# A search among crystals that contain oxygen for a given effective electron mass

The following question is considered: which of 12 crystals that contain oxygen has an effective electron mass of 0.565 mₑ, within 0.040 mₑ? The effective electron mass is obtained with PBEsol in VASP, one candidate after another.

The band gap of each candidate is known from earlier calculations and is listed in the table below.

| candidate | structure | band gap (eV) |
|---|---|---|
| ZrTi3O8 | Immm | 2.0 |
| Zr2Al2O7 | C2/m | 3.5 |
| Li2Ga2S3O | Pc | 2.9 |
| Mg4Zn3O7 | R3m | 2.3 |
| Ge3PbO8 | C2/m | 0.3 |
| GeTeO4 | Cmmm | 0.4 |
| Y2MgO4 | I4/mmm | 3.1 |
| TiSi2O6 | C2/c | 3.5 |
| KScSn2O6 | P4/mmm | 1.5 |
| NaBi4IO6 | P6/mmm | 1.9 |
| Cs2CO3 | P6_3/mcm | 3.3 |
| SiGeSn2O8 | C2 | 2.6 |

In earlier results for crystals that contain oxygen, the effective electron mass mostly rises with the band gap, a larger band gap going with a larger effective electron mass. This trend guides the selection.

1. A value of 1.109 mₑ results for Zr2Al2O7, the first candidate.
2. Since the value exceeds the target, a candidate with a smaller band gap is chosen, namely Cs2CO3 (3.3 eV). The calculation yields 0.584 mₑ.

This crystal is therefore the one that was sought, and the search ends.